### Matching a wanted density within a set of crystals of space group P4mm

Which of 10 crystals of space group P4mm has a density of 5.7 g/cm³, within 0.4 g/cm³? We calculate the density for one candidate at a time, with PBE in the unnamed plane-wave code. We start from the mean atomic mass, which is known for all candidates:

| candidate | mean atomic mass (u) |
|---|---|
| AlW3Mo | 134.89 |
| MnW2BiN | 129.12 |
| Si2BBr | 36.72 |
| Hf2TaN3 | 96.66 |
| LiGaI2 | 82.62 |
| GeSn3O4 | 61.59 |
| Cd2BiO2 | 93.16 |
| TiSn2Te3 | 111.35 |
| Sr4Ta2O | 104.05 |
| Mg3Sn2N2 | 48.34 |

Among crystals of space group P4mm, a higher mean atomic mass mostly goes with a higher density. Earlier results show this. It guides our choice.

Our first choice is Si2BBr. The calculated density is 2.8 g/cm³.

This lies below the target. So we move to a higher mean atomic mass. GeSn3O4 has 61.59 u and gives 5.7 g/cm³.

With this crystal the search is complete.